# Finding the share of Sb replaced by As that sets the lattice parameter a of ScSb (rock salt)

At which share of Sb replaced by As does the lattice parameter a of ScSb (rock salt) reach 5.63 Å, within 0.02 Å? Calculations with PBEsol in VASP 6.6.1 answer this. Runs are possible only at 0, 25, 50, 75 and 100 %.

Start at 25 %. The result is 5.72 Å. The result is too high. To find which way to go, the next run is at 75 %. It gives 5.53 Å. A straight line through the last two runs reaches the target at about 49 %. The nearest available setting is 50 %. It gives 5.63 Å. That is close enough. The search took three runs.